**Targeting a prescribed transverse strain of MnGeO3 (R-3) via the strain along [0001] under uniaxial stress**

Objective: the strain along [0001] under uniaxial stress at which MnGeO3 (R-3) has a transverse strain of -0.315 %, to within 0.030 %. Method: rigid-ion Morse as implemented in LAMMPS. Calculations are available only at the following settings: -2, -1, +1 and +2 %.

Starting at -2 %, the calculation returns 0.361 %. The result so far is too high. Given that a crystal that is stretched in one direction usually shrinks across it, +1 % is chosen next and yields -0.162 %.

From a straight line through the last two runs, the target lies at about +1.9 %. The run at +2 %, the closest available setting, gives -0.313 %. With this result inside the tolerance, the search concludes after three runs.